Searching crystals of space group P4_2/nmc for a target lattice parameter a

Our task is to find, among 8 crystals of space group P4_2/nmc, a crystal with a lattice parameter a of 3.6919 Å, within 0.0400 Å. Each candidate is calculated in turn with vdW-DF-cx, using SIESTA 5.4.2. To steer the search we use the mean atomic mass, which is already known for every candidate, as shown in the table below.

| candidate | mean atomic mass (u) |
|---|---|
| GeS2 | 46 |
| TiO2 | 27 |
| SnO2 | 50 |
| ZnCl2 | 45 |
| ZrO2 | 41 |
| ZrSe2 | 83 |
| ZrS2 | 52 |
| HfO2 | 70 |

Since earlier results for crystals of space group P4_2/nmc mostly pair a higher mean atomic mass with a larger lattice parameter a, we can use the mean atomic mass to steer the search among these candidates.

Our first choice is ZrO2, for which we obtain 3.6000 Å. As the last result is too low, we pick ZnCl2, whose mean atomic mass of 45 u is higher, and find 3.6791 Å. Since this is within the tolerance of the target, this crystal is the one we were looking for.